Longitudinal speed of sound of ScS (rock salt) as a function of share of Sc replaced by Pb

Target: a longitudinal speed of sound of 5.8 km/s within 0.2 km/s for ScS (rock salt). Variable: share of Sc replaced by Pb. Calculations: LDA, Quantum ESPRESSO 7.5. Restriction: the setting is limited to 0, 25, 75 and 100 %.

First run, at 0 %: 7.3 km/s. Since the first run already sat at an end of the range and came out too high, every remaining candidate lies on one side of it. Next: 75 %. Result: 3.9 km/s. The last two runs, joined by a straight line, put the target near 33 %. Run at 25 %, the closest available: 5.7 km/s. The target is 5.8 km/s, and this result is within the tolerance. Total: three runs.